### Crystals with the Heusler structure screened for a target density

The task is to find a crystal among 11 crystals with the Heusler structure whose density is 10.49 g/cm³. A deviation of 0.30 g/cm³ is allowed. We calculate one candidate after another with r2SCAN in GPAW. We already have the mean atomic mass of each candidate. The table shows these values.

| candidate | mean atomic mass (u) |
|---|---|
| CuAu2Sn | 144 |
| ScInCu2 | 72 |
| TiTaRu2 | 108 |
| ScAuPb2 | 164 |
| Li2CuSb | 50 |
| TaAlFe2 | 80 |
| TiAlNi2 | 48 |
| Al2RhRu | 64 |
| Au2PdSn | 155 |
| ScGa2Ru | 71 |
| NbAlRu2 | 81 |

Among crystals with the Heusler structure, a higher mean atomic mass mostly goes with a higher density. This is known from earlier results. It guides the choice of candidates. We begin with ScGa2Ru, which gives 7.76 g/cm³. Too low. We move to a higher mean atomic mass and choose TiTaRu2 (108 u). The result is 11.80 g/cm³. Too high. We move to a lower mean atomic mass and choose TaAlFe2 (80 u). The result is 10.42 g/cm³. This crystal meets the tolerance. The search ends after three runs.